Using CP2K 2026.2 with LDA, we calculate the volume per atom of 14 crystals of space group C2, one at a time, looking for a value of 11.54 Å³ within 0.70 Å³. The table below lists the mean atomic mass of each candidate, which is already known.

| candidate | mean atomic mass (u) |
|---|---|
| Ga4N3F3 | 38 |
| Cd2SeS | 84 |
| Zn2Sn2SbP3 | 73 |
| ScInSi2O7 | 30 |
| Al3Ga2As5 | 60 |
| SnO2 | 50 |
| Al3Hg5 | 135 |
| AlGa2As2P | 58 |
| Al2Ga2GeSb2Te | 80 |
| Sn4Pb6Te6Se3S | 138 |
| In5Sb2As3 | 104 |
| AlGa3In2P6 | 54 |
| Sc4N3F3 | 28 |
| Al3Ga2Sb5 | 83 |

Previous work on crystals of space group C2 shows that a higher mean atomic mass mostly comes with a larger volume per atom, which gives us a sensible order in which to try the candidates.

The first candidate is Al3Hg5, whose volume per atom comes out at 20.82 Å³. The value lies above the target, and the next choice is therefore Cd2SeS, with a lower mean atomic mass of 84 u. Its result is 25.91 Å³. This result for Cd2SeS goes against the rule of thumb, moving away from the target. The mean atomic mass is evidently not the only factor, so the search goes on. To bring the value down, we pick a crystal with a lower mean atomic mass: Sc4N3F3, at 28 u. This gives 12.22 Å³. As this falls within the tolerance, the search ends with this crystal, after three runs in total.